This search covers 9 zinc-doped crystals. The target is a substitution energy of -1.464 eV, with a tolerance of 0.060 eV, and I calculate the candidates singly with PBEsol in VASP 6.6.1. Earlier calculations already provide the distance to the site's neighbours of each candidate. I list these values here.

| candidate | crystal structure | defect | mean distance to neighbours (Å) |
|---|---|---|---|
| NiSi2 | Immm | Zn-doped, +2% biaxial strain in the (110) plane, cell of 24 atoms | 2.421 |
| AlGa2P3 | P3m1 | Zn-doped, cell of 48 atoms | 2.346 |
| LiMgVO4 | Cmcm | Zn-doped, cell of 28 atoms | 1.982 |
| Li2AlAg | F-43m | Zn-doped, cell of 32 atoms | 2.680 |
| Mg2TaPt3 | P4/mmm | Zn-doped, cell of 24 atoms | 2.774 |
| AlGaAg2Te4 | I-4 | Zn-doped, cell of 32 atoms | 2.621 |
| GaSb | zinc blende | Zn-doped, cell of 32 atoms | 2.598 |
| Al2Ga3As2P3 | R3m | Zn-doped, cell of 30 atoms | 2.407 |
| Pt | fcc | Zn-doped, cell of 27 atoms | 2.737 |

Among zinc-doped crystals, earlier results show that a larger distance to the site's neighbours mostly goes with a lower substitution energy. I let this guide which candidate to try.

First I calculated Zn-doped NiSi2, and the substitution energy is -0.065 eV. The value is above the target. I therefore chose Zn-doped Pt, with its larger distance to the site's neighbours of 2.737 Å, and got -1.427 eV. I therefore ended the search here, since this is the crystal I set out to find.